# SnS (rock salt): finding the biaxial strain in the (001) plane that gives the wanted density

The question here is which biaxial strain in the (001) plane gives SnS (rock salt) a density of 5.420 g/cm³, within 0.010 g/cm³. I calculated it with PBEsol in GPAW. The only settings available for runs are -1, 0, +1 and +2 %.

At +1 % the result is 5.225 g/cm³. The result so far is too low. Since stretching a crystal usually lowers its density, I moved to -1 %, which gives 5.418 g/cm³. The target of 5.420 g/cm³ is met within the tolerance, and the search stops.